The problem is to find the shear strain between [11-20] and [1-100] at which the band gap of YCuO2 (P6_3/mmc) reaches 3.89 eV, within 0.01 eV. Calculations with HSE06 in VASP 6.6.1 are used to answer it. The crystal structures used here had previously been relaxed with r2SCAN. The search is restricted to the settings at which runs can be performed, namely 0, +1.2, +2.4 and +3.6 %.

Starting at 0 %, we obtain 3.98 eV. The first run was made at the extreme setting, and the value obtained is too high. Only settings on one side remain, so +2.4 % is taken next. It gives 3.92 eV. A linear estimate from the last two results places the target near +3.6 %. We therefore run at +3.6 %, the nearest setting available, and obtain 3.89 eV. The result is within the tolerance, so the target of 3.89 eV is met and no further runs are needed.